At which pressure does the lattice parameter c of Ni2AsBr (P-6m2) come to 5.42 Å, within 0.02 Å? This question is addressed by WC calculations performed with SIESTA. The search is restricted to the discrete settings 0, 5, 10 and 15 GPa.

Starting at 0 GPa, we obtain 5.55 Å. The result to date is too high. It is established that pressure usually shortens the lattice parameters, so the search continues with 10 GPa, for which a value of 5.33 Å is obtained. A linear estimate from the two latest runs gives approximately 5.9 GPa. Running at the nearest available setting, 5 GPa, yields 5.43 Å. The target of 5.42 Å is reached at 5 GPa, where the value is 5.43 Å. In total, three runs were needed.